# Which of the crystals of three elements has the wanted volume per atom

Which of 13 crystals of three elements has a volume per atom of 16.746 Å³, within 1.000 Å³? The volume per atom is calculated for one candidate at a time, with r2SCAN in VASP.

For each candidate, the known mean atomic mass is shown in the table.

| candidate | mean atomic mass (u) |
|---|---|
| Na6PbO5 (I4mm) | 35.4 |
| Ba2AsCl (R-3m) | 96.3 |
| CdGeN2 (R-3m) | 53.3 |
| CaSeO4 (I4_1/a) | 30.5 |
| InAlSb2 (Cm) | 96.3 |
| FeCo2Se4 (C2/m) | 69.9 |
| Mg2GeO4 (P-3m1) | 26.5 |
| GeSnP2 (I-42d) | 63.3 |
| Ta3VC4 (Pm-3m) | 80.2 |
| CdHg4Te5 (Imm2) | 155.3 |
| MgHgSe2 (R3m) | 95.7 |
| LiAg3Cl4 (P-43m) | 59.0 |
| HfSn5N8 (I-4) | 63.1 |

We choose candidates using a trend in earlier results for crystals of three elements. In these, the volume per atom is mostly larger when the mean atomic mass is higher.

HfSn5N8 is the first candidate. It gives 15.135 Å³. The result is below the target. The next choice is FeCo2Se4, with a higher mean atomic mass of 69.9 u. It gives 17.223 Å³. The result is close enough to the target of 16.746 Å³. This crystal is the answer, found after two runs.